The question considered here is which biaxial strain in the (0001) plane gives AlInP2 (P3m1) a mean nearest-neighbour distance of 2.4428 Å, to within 0.0006 Å. It is answered with PBE calculations carried out in the unnamed code. The set of settings at which calculations were possible is limited to -0.5, 0, +0.5 and +1 %.

At +0.5 %, the initial run yields 2.4504 Å. Given that the present result is too high, and given that stretching a crystal usually moves its atoms apart, the appropriate next setting is −0.5 %. It gives 2.4426 Å. The result is therefore within the tolerance, and the search concludes. The runs, when interpolated, suggest that the value would equal 2.4428 Å exactly at about −0.474 %.